Out of 8 crystals that contain niobium, we want one whose minimum direct gap comes to 3.72 eV, with a tolerance of 0.10 eV. The minimum direct gap is computed with optB86b-vdW in VASP, one candidate after another. The crystal structures had been relaxed with PBE before these calculations.

Before starting, here is the mean atomic mass of every candidate, taken as known.

| candidate | structure | mean atomic mass (u) |
|---|---|---|
| NbAlO4 | C2/m | 30.6 |
| NaNbO3 | R3c | 32.8 |
| Na2Nb2Se3O3 | R3 | 51.7 |
| Li2TaNbS6 | R3 | 48.0 |
| TaNb2N3 | Cm | 68.1 |
| Li2TaNbO6 | R3 | 38.4 |
| NaNbO3 | R-3 | 32.8 |
| Nb2S5 | C2 | 49.4 |

For crystals that contain niobium, earlier results suggest that the mean atomic mass and the minimum direct gap move in opposite directions: a higher mean atomic mass mostly means a smaller minimum direct gap. The choice of candidate follows this rule.

1. Our first candidate, Nb2S5, gives a minimum direct gap of 0.75 eV.
2. We are below the target. The next crystal, NaNbO3 (R3c), has a lower mean atomic mass (32.8 u) and gives 2.85 eV.
3. The value is below the target, so we go to a lower mean atomic mass. NbAlO4, with 30.6 u, gives 3.71 eV.

This is the crystal we were looking for, so the search stops here.